# Adjusting pressure to bring PtSi4 (Ccce) to a target lattice parameter a

I want the pressure at which PtSi4 (Ccce) has a lattice parameter a of 5.5502 Å, to within 0.0050 Å. The runs are PET-OMAD-S calculations in UPET. Runs are possible at 0, 2.5, 5 and 7.5 GPa only, so I have to work with those points.

I start at 2.5 GPa, which gives 5.5177 Å. The last result is too low, and pressure usually shortens the lattice parameters. I therefore chose 0 GPa as the next setting. Result: 5.5521 Å. This is close enough to 5.5502 Å, and the search ends.